**Which of the crystals of three elements reaches the target refractive index**

Among 9 crystals of three elements, we look for a refractive index of 2.006, within 0.030, and run r2SCAN in the unnamed plane-wave code on one candidate at a time.

Each candidate already has a calculated minimum direct gap, shown in the table.

| candidate | structure | minimum direct gap (eV) |
|---|---|---|
| HfSO | P2_13 | 4.0 |
| SrHfO3 | R-3c | 4.7 |
| Sc4InN5 | I4/m | 1.8 |
| HfTiO4 | Pmc2_1 | 3.5 |
| NaTaO3 | R3c | 3.4 |
| Al4As3P | Amm2 | 1.8 |
| YNbO4 | C2/m | 4.4 |
| In2CdTe4 | I-4 | 1.4 |
| YTaO4 | Cmc2_1 | 4.4 |

Earlier work on crystals of three elements shows the refractive index mostly falling as the minimum direct gap rises, so candidates with a larger minimum direct gap are expected to have a lower refractive index.

NaTaO3 comes first and gives 2.147. The result exceeds the target. We therefore pick HfSO, whose minimum direct gap is larger at 4.0 eV, and obtain 2.556. HfSO breaks the rule of thumb, since its result moves away from the target. Other factors besides the minimum direct gap matter, so the search continues. Since the value lies above the target, we choose a larger minimum direct gap and calculate YNbO4 (4.4 eV), which gives 1.994. That matches the target of 2.006, and the search stops after three runs.